For SiGe2SnO8 (Cmmm), the strain along [100] under uniaxial stress is changed until the minimum direct gap is 2.46 eV, within 0.01 eV. All runs are done with SCAN in VASP. Before these calculations, the structures had been relaxed with PBEsol. Only the values -1.5, -1, -0.5 and 0 % can be sampled in the calculations.

The first run, at 0 %, gives 2.39 eV. Run one used the outermost setting, and the value came out too low. The remaining settings are all on one side. The search moved to -0.5 %. This run gave 2.42 eV. The last two runs, joined by a straight line, point to about -1.17 %. At -1 %, the nearest available setting, the result is 2.46 eV. This is within the tolerance of the target. The search ends here.